## Searching crystals that contain aluminium for a target formation energy

This search goes through 13 crystals that contain aluminium looking for a formation energy of −0.2654 eV/atom, within 0.0200 eV/atom. We run vdW-DF3-opt1 in Quantum ESPRESSO on one candidate at a time.

The table below collects the mean nearest-neighbour distance of each candidate, taken from earlier calculations.

| candidate | mean nearest-neighbour distance (Å) |
|---|---|
| Al3GaOs2 (C2) | 2.58 |
| Al3GaRu2 (C2) | 2.57 |
| Al7Ag (Fm-3m) | 2.85 |
| LiAl3Ag2Te6 (P31m) | 2.75 |
| Al7Cu (Fm-3m) | 2.80 |
| LaAlGa (P-6m2) | 2.78 |
| AlAs (zinc blende) | 2.46 |
| AlAg7 (Fm-3m) | 2.87 |
| AlB2SbP2 (P3m1) | 2.13 |
| Al2TeSeS (Cc) | 2.38 |
| AlAs (rock salt) | 2.64 |
| AlPd7 (Fm-3m) | 2.75 |
| Al7Pt (Fm-3m) | 2.80 |

Earlier results for crystals that contain aluminium show that those with a larger mean nearest-neighbour distance mostly have a higher formation energy. We use this to guide the choice.

Starting with Al3GaRu2, we get a formation energy of −0.6184 eV/atom. That is too low, so we moved to a crystal with a larger mean nearest-neighbour distance: Al7Ag, at 2.85 Å. It gives −0.0042 eV/atom. The result is above the target, so the next pick has a smaller mean nearest-neighbour distance. That is AlAs (rock salt), with 2.64 Å, and it gives −0.2547 eV/atom. With that, we have found the crystal we wanted, and no further candidates need checking.